In this section, the biaxial strain in the (110) plane was sought at which the minimum direct gap of Si3N4 (I-43d) reached 3.751 eV to within 0.020 eV. The runs were made with PBEsol in SIESTA. Only the settings -4.5, -3, -1.5 and 0 % were open to calculation.

Starting at −1.5 %, the calculation gave 3.916 eV. As the result lay above the target and the direction was not yet known, a second run was made at −3 %. This gave 3.754 eV. It fell within the tolerance, so the search stopped at this point.